A search over crystals of space group R-3m for a target maximum zone-centre phonon frequency without LO shift

We have 9 crystals of space group R-3m. We want one with a maximum zone-centre phonon frequency without LO shift of 199.08 cm⁻¹, give or take 20.00 cm⁻¹. Each candidate is calculated separately with MACE-MPA-0 in MACE 0.3.16. Here is the bulk modulus of each candidate. We know these from earlier calculations.

| candidate | bulk modulus (GPa) |
|---|---|
| LiAlO2 | 158 |
| TiAl3Co3Mo | 146 |
| Hf2Ti2C3N | 265 |
| NbCrN2 | 276 |
| Mg2ZnCdSe4 | 63 |
| Ti3Nb2N5 | 276 |
| FeCoSi4 | 163 |
| SiGe5N8 | 206 |
| LaTlTe2 | 29 |

Earlier results for crystals of space group R-3m show a trend. Those with a higher bulk modulus mostly have a higher maximum zone-centre phonon frequency without LO shift. We use this to guide the choice. The first candidate is LiAlO2. Its maximum zone-centre phonon frequency without LO shift comes out at 694.63 cm⁻¹. The result is too high, so the next bulk modulus should be lower. LaTlTe2 has 29 GPa. It gives 122.12 cm⁻¹. A linear estimate from the last two points says the bulk modulus should be about 46 GPa. The closest remaining candidate is Mg2ZnCdSe4, with 63 GPa. Its result is 280.85 cm⁻¹. Start with the rule that guided the search. Combined with our results, it says the bulk modulus should lie between 29 GPa and 63 GPa. Then compare that with the candidates still untried. There is no overlap. The nearest we came was 122.12 cm⁻¹, for LaTlTe2. So we stop here without finding the crystal we wanted.